## Selecting from crystals of space group P3m1 that contain selenium by lattice parameter a

Among 12 crystals of space group P3m1 that contain selenium, a crystal with a lattice parameter a of 4.36 Å, within 0.02 Å, is sought. The candidates are calculated individually with WC in SIESTA.

Each candidate is listed below together with its known mean atomic mass.

| candidate | mean atomic mass (u) |
|---|---|
| Mg2Mn2Te3Se | 77.53 |
| Zn3SeS2 | 56.54 |
| CdHg2Se3 | 125.08 |
| Mn2Zn2Te3Se | 87.80 |
| Be3HgSeS3 | 50.35 |
| Mn2Cd2Te3Se | 99.56 |
| Hg2SeS | 128.05 |
| Mg3ZnSe4 | 56.77 |
| Zn3Hg3Te5Se | 126.24 |
| ZnSnTeSe | 97.67 |
| Mg3TeSe2 | 59.74 |
| ZnCdTeSe | 96.09 |

Among crystals of space group P3m1 that contain selenium, a higher mean atomic mass has in earlier results mostly gone together with a larger lattice parameter a. The search makes use of this tendency.

ZnSnTeSe is calculated first. Its lattice parameter a is 4.30 Å. The value lies below the target. Moving to a higher mean atomic mass, the next choice is CdHg2Se3 (mean atomic mass: 125.08 u), with the result 4.37 Å. This crystal therefore meets the requirement, and the search concludes after two runs.